At which biaxial strain in the (001) plane does the volume per atom of Si (I4_1/amd) come to 15.22 Å³? The tolerance is 0.03 Å³. Runs are done with PBEsol in GPAW. The choice is limited to -1, 0, +1 and +2 %. Runs at other settings are not possible.

Starting point: 0 %. Result: 15.09 Å³. Current value: too low. Since stretching a crystal usually gives it more volume, the search moves toward +2 %. The run at +2 % gives 15.42 Å³.

The last two points on a straight line give about +0.8 % for the target. The run goes to +1 %, the nearest option, and gives 15.21 Å³. The value is within the tolerance. The target was 15.22 Å³. Runs made: three runs.

Here are the runs, in the order in which they were done.

| strain (%) | volume per atom (Å³) |
|---|---|
| 0 | 15.09 |
| 2 | 15.42 |
| 1 | 15.21 |